Debye temperature of LiGaTe2 (I-42d) as a function of pressure

The Debye temperature of LiGaTe2 (I-42d) depends on the pressure. The setting at which it reaches 184.0 K, within 0.7 K, is located here by calculations with PET-OMAD-S in UPET 0.3.1. The available settings are restricted to 0, 0.5, 1 and 2 GPa, and no intermediate values can be computed.

At 1 GPa, the starting point, the result is 179.6 K.

The result lies below the target. To establish which way to move, a second run is made at 0.5 GPa, yielding 176.6 K.

Drawing a straight line through the two most recent results, one expects the target at roughly 1.73 GPa. At 2 GPa, the nearest setting to this, the value is 184.0 K.

The result is thus close enough to the target, and the search is complete after three runs.